The target is a volume per atom of 10.76 Å³ ± 0.01 Å³ for Fe2Si (P6_3/mmc). The pressure is varied and each setting is evaluated with PBEsol in VASP. Calculations are available only at the following settings: 0, 1.5, 3 and 6 GPa.

The search starts at 0 GPa, giving 10.83 Å³.

The result so far is too high. Given that pressure lowers the volume per atom, 3 GPa is chosen next and yields 10.69 Å³.

A linear fit to the two most recent results places the target near 1.5 GPa. At 1.5 GPa, the nearest setting available, the result is 10.76 Å³.

This lies within the tolerance, and the search ends.